Identification of a crystal with a target maximum zone-centre phonon frequency without LO shift among crystals of three elements

Which of 12 crystals of three elements has a maximum zone-centre phonon frequency without LO shift of 672 cm⁻¹, within 30 cm⁻¹, was determined by calculating the maximum zone-centre phonon frequency without LO shift of the candidates one by one with SevenNet-l3i5 in SevenNet 0.13.0. The following table lists the candidates together with their mean nearest-neighbour distance, taken from earlier calculations.

\begin{tabular}{lrr}
\hline
candidate & structure & mean nearest-neighbour distance (Å) \\
\hline
TiW3Si5 & Cm & 2.607 \\
Ta2NbP3 & P-62m & 2.539 \\
InNO4 & P3\_221 & 1.513 \\
Fe6Co5Pd & Pmmm & 2.467 \\
CuAg2Sb & Pmm2 & 2.853 \\
ScTaO4 & P-4m2 & 2.023 \\
In3As2P & I-4m2 & 2.638 \\
Ta4AlTe8 & F-43m & 2.716 \\
TiMoN2 & P-3m1 & 2.154 \\
NbSi7C8 & P3m1 & 1.910 \\
ThPtSn & half-Heusler & 2.954 \\
TiTaO4 & Cmc2\_1 & 1.936 \\
\hline
\end{tabular}

The choice of the next candidate was based on earlier results for crystals of three elements, according to which a larger mean nearest-neighbour distance is mostly accompanied by a lower maximum zone-centre phonon frequency without LO shift.

The first candidate was InNO4, for which a maximum zone-centre phonon frequency without LO shift of 1047 cm⁻¹ was obtained. The result lay above the target. Accordingly, a candidate with a larger mean nearest-neighbour distance was selected, namely ScTaO4 (2.023 Å), which gave 672 cm⁻¹. This crystal is therefore the one that was sought, and the search was ended.